The question is at which pressure the density of Ta2NbSi6 (C222) comes to 7.885 g/cm³, within 0.020 g/cm³. The runs use PBE in VASP 6.6.1. The available settings are 0, 2.5, 5 and 7.5 GPa. No other setting can be run.

Start at 0 GPa. The run gives 7.834 g/cm³. Result so far: too low. From physics, pressure raises the density. The search therefore continues with 5 GPa, which gives 8.042 g/cm³. The target lies between the results at 0 GPa and 5 GPa. The next run is at 2.5 GPa, between them. It gives 7.940 g/cm³. No setting meets the tolerance. The neighbouring settings 0 GPa and 2.5 GPa give results on either side of 7.885 g/cm³. Neither is close enough. The closest is 0 GPa, with 7.834 g/cm³. A straight line between the two results reaches 7.885 g/cm³ at about 1.2 GPa.